Identifying a crystal of suitable longitudinal speed of sound among crystals that contain iron

Which of 10 crystals that contain iron has a longitudinal speed of sound of 7.17 km/s, within 0.10 km/s? The longitudinal speed of sound is calculated with PET-OMat-S in UPET for one candidate at a time.

The following table gives the known mean atomic mass of every candidate.

```
candidate    structure  mean atomic mass (u)
FePd6Pt           Cmcm                111.18
Fe3NiB2           Cmcm                 41.31
FeCoB2            Pmma                 34.10
MnFeNi5Pd       P4/mmm                 63.83
MnFeNi2           Imm2                 57.04
V12FeCoNi2        Fm-3                 52.72
Al3GaFeNi3        P4mm                 47.82
Cs2ZrFe3F12       R-3m                 41.81
FeNiTe2          P-3m1                 92.43
ZrFe3Mo3Sn6       Cmm2                 96.84
```

Within crystals that contain iron, earlier results link a higher mean atomic mass to a smaller value of longitudinal speed of sound in most cases. The candidates are chosen accordingly.

1. The search starts with MnFeNi2, whose longitudinal speed of sound comes out as 4.62 km/s.
2. Because the result is too low, FeCoB2 is calculated next. Its mean atomic mass of 34.10 u is lower, and it yields 8.00 km/s.
3. A linear estimate from the last two results puts the target near a mean atomic mass of 39.73 u. The nearest remaining candidate is Fe3NiB2 (41.31 u), which yields 7.14 km/s.

With this result the search for a crystal matching 7.17 km/s is complete.